### Finding the strain along [010] under uniaxial stress at which CsGaS2 (C2/c) attains a chosen volume per atom

Using PET-OMat-S in UPET 0.3.1, I searched for the strain along [010] under uniaxial stress at which the calculated volume per atom of CsGaS2 (C2/c) equals 32.95 Å³ to within 0.02 Å³. Calculations can be carried out only at the following settings: -1, -0.5, 0, +0.5 and +1 %.

The first run, at +0.5 %, gave 33.19 Å³. The value obtained so far was too high. Since stretching a crystal usually gives it more volume, I chose −0.5 % as the next setting, which gave 33.04 Å³.

The last two runs, joined by a straight line, point to about −1.10 %. At −1 %, the closest available setting, I obtained 32.96 Å³. With this value inside the tolerance, I stopped the search after three runs in total.